At which isotropic strain does the pressure of HfC (rock salt) come to 19.9 GPa, within 2.0 GPa? PBE calculations in the unnamed code were used to find out. Only the settings -3, -2.5, -2, -1.5, -1, -0.5, +0.5, +1, +1.5, +2, +2.5 and +3 % were available for runs.

Run one was done at −2 % and gave 16.0 GPa.

The last result was too low. The next setting, −3 %, was chosen on the side indicated by the fact that compressing the lattice raises the pressure. It gave 25.6 GPa.

A straight line through the last two runs reached the target at about −2.41 %. The nearest available setting was −2.5 %, which gave 20.6 GPa.

That value lay within the tolerance, and the search was closed.